## Locating the biaxial strain in the (001) plane at which Al2GaN3 (Immm) reaches the wanted minimum optical phonon frequency

At which biaxial strain in the (001) plane does the minimum optical phonon frequency of Al2GaN3 (Immm) come to 181.8 cm⁻¹, within 0.7 cm⁻¹? We answer this with PBE runs in VASP. We can run the calculations only at -2, -1, 0, +1 and +2 %.

At -1 % the calculation returns 185.4 cm⁻¹.
Above target, direction unknown. Second run at +1 %: 178.6 cm⁻¹.
From the last two runs a straight line gives roughly +0.1 %. We take 0 % as the nearest setting. Result: 182.2 cm⁻¹.
That is within the tolerance. The search takes three runs in total.

The following table collects the runs above in chronological order.

```
strain (%)  min. optical phonon at Γ (cm⁻¹)
-1                                    185.4
1                                     178.6
0                                     182.2
```